Using PET-OMat-S in UPET, we calculate the shear modulus of 10 crystals of space group P3m1 that contain nitrogen one at a time until one reaches 35 GPa, within 4 GPa.

Earlier calculations give the formation energy of each candidate:

| candidate | formation energy (eV/atom) |
|---|---|
| TiNbN2 | -1.08 |
| HfTaVN3 | -1.25 |
| AlSbPN | -0.01 |
| AlGaBN3 | -0.75 |
| TaCr2CN2 | -0.50 |
| AlGaIn6N8 | -0.20 |
| Ta2Nb2C3N | -0.66 |
| CdGePN | 0.09 |
| ZrTi3Nb2N6 | -1.48 |
| MgGeN2 | -0.43 |

The choice follows a trend seen in earlier results for crystals of space group P3m1 that contain nitrogen. Those with a higher formation energy mostly have a lower shear modulus.

Our first choice, Ta2Nb2C3N, yields 138 GPa. We need a lower value, so we choose CdGePN, with a higher formation energy of 0.09 eV/atom. Its result is 36 GPa. That value matches the target, 35 GPa, and the search ends after two runs.